### Searching among crystals that contain iron for a given formation energy

Among 10 crystals that contain iron, we look for one whose formation energy is -2.514 eV/atom, allowing 0.100 eV/atom. Each candidate's formation energy is calculated in turn using LDA in Quantum ESPRESSO.

The following list gives the known mean atomic mass for all candidates.

\begin{tabular}{lr}
\hline
candidate & mean atomic mass (u) \\
\hline
FeHgPd2O4 (C2/m) & 66.7 \\
La2AlFeO6 (Fm-3m) & 45.7 \\
Fe4Ni (Fmmm) & 56.4 \\
Sr3Fe2O6 (I4/mmm) & 42.8 \\
Ba3Fe2O6 (I4/mmm) & 56.3 \\
Fe2NiPdPt2 (Cm) & 111.2 \\
La2AlFeO6 (P4/mmm) & 45.7 \\
FeAs (NiAs type) & 65.4 \\
Ca3Fe2O6 (I4/mmm) & 29.8 \\
MnFe2Ni8Pd (Pmmm) & 61.9 \\
\hline
\end{tabular}

To decide which candidate to try, we rely on earlier results for crystals that contain iron, in which those with a higher mean atomic mass mostly also have a higher formation energy.

1. The search starts with MnFe2Ni8Pd, for which the result is -0.046 eV/atom.
2. That is too high, so the next candidate should have a lower mean atomic mass: Ca3Fe2O6, with 29.8 u, which gives -2.542 eV/atom.

We have therefore found the crystal in question and can stop here.